### Using biaxial strain in the (11-20) plane to adjust the density of ZrRuSi (P-62m)

Our task is to find the biaxial strain in the (11-20) plane that brings the density of ZrRuSi (P-62m) to 7.588 g/cm³, within 0.010 g/cm³. Each trial is a calculation with r2SCAN, run in VASP 6.6.1. Not every setting can be computed. The runs are limited to 0, +1, +2 and +3 %.

At 0 %, the starting point, the value comes out as 7.683 g/cm³. Here the result is too high. Since stretching a crystal usually lowers its density, we can tell where to look rather than guess. The next run uses +2 %, and it yields 7.497 g/cm³. A straight line through the last two runs reaches the target at about +1.0 %. The nearest available setting is +1 %, which gives 7.589 g/cm³. That value is near enough to the target, so we stop after three runs.